**Looking among films that contain tin for one with a given minimum direct gap**

Among 13 films that contain tin, I looked for one with a minimum direct gap of 3.159 eV (within 0.100 eV), calculating the candidates one after another with LDA in CP2K. The candidates and their mean nearest-neighbour distances, as obtained in earlier calculations, are as follows:

```
candidate          crystal structure                     film  mean nearest-neighbour distance (Å)
CaSnO3(10-11)                    R-3                   13.6 Å                               2.0508
TiSnS4(110)                     Imma                   10.0 Å                               2.3566
GeSnTe2(11-20)                     –   8 Å, Sn at the surface                               2.8554
PbSnS2(110)                   P4/mmm                    5.9 Å                               2.5589
SnPb2S3(010)                    Immm                    8.8 Å                               2.7908
SnSe(110)                  rock salt                    8.4 Å                               2.7411
SnSO(001)                      P2_13                    5.7 Å                               2.1438
SnSiO4(010)                     Cmmm                    9.7 Å                               1.8305
Ti3Sn3Se2S10(110)                  –   8 Å, Se at the surface                               2.3828
GeSn2C(11-20)                    R3m                    5.9 Å                               2.1569
MgGe3SnO8(100)                     –  10 Å, Sn at the surface                               1.8887
GeSnTeSe(11-20)                  R3m                    4.2 Å                               2.6459
MgSnO3(0001)                     R-3                    4.7 Å                               1.9386
```

Since earlier results for films that contain tin show that a larger mean nearest-neighbour distance mostly comes with a smaller minimum direct gap, that relation is used to decide which candidate to try.

For the first candidate, SnPb2S3(010), the calculated minimum direct gap is 0.492 eV.

That is too low, so the next candidate should have a mean nearest-neighbour distance that is smaller: MgGe3SnO8(100), with 1.8887 Å. It gives 3.434 eV.

Drawing a straight line through the two most recent results suggests a mean nearest-neighbour distance near 1.9730 Å, so the next candidate is MgSnO3(0001), with 1.9386 Å, which yields 3.214 eV.

This crystal fits the requirement, so no further candidates need to be checked.